### Finding the strain along [001] under uniaxial stress that gives Sn2SeS (Pmm2) a target transverse strain

At which strain along [001] under uniaxial stress does the transverse strain of Sn2SeS (Pmm2) reach 0.203 %, within 0.040 %? You answer this with PBE calculations in ABINIT. Only the settings -1.5, -0.75, +0.75 and +1.5 % are available for runs.

The first run, at +0.75 %, gives -0.177 %. So far the result is too low. We know that a crystal that is stretched in one direction usually shrinks across it. This tells us which side to search, and the next run uses -0.75 %, which gives 0.186 %. That meets the target within the tolerance. The search ends here, after two runs.